## Search over biaxial strain in the (0001) plane for a target volume per atom in Ga2In3As3P2 (R3m)

For Ga2In3As3P2 (R3m), the goal is a volume per atom of 24.65 Å³ within 0.03 Å³, and the biaxial strain in the (0001) plane that gives it is sought through r2SCAN+rVV10 calculations in the unnamed plane-wave code. Only the settings -0.5, 0, +0.5 and +1 % were available for the runs.

At 0 %, the first run yields 24.83 Å³. So far the result is too high, and because stretching a crystal usually gives it more volume, the search moves to -0.5 %. There the calculation gives 24.64 Å³. This is within the tolerance, and the search ends after two runs. By interpolating between the runs, the setting that gives exactly 24.65 Å³ comes to about -0.474 %.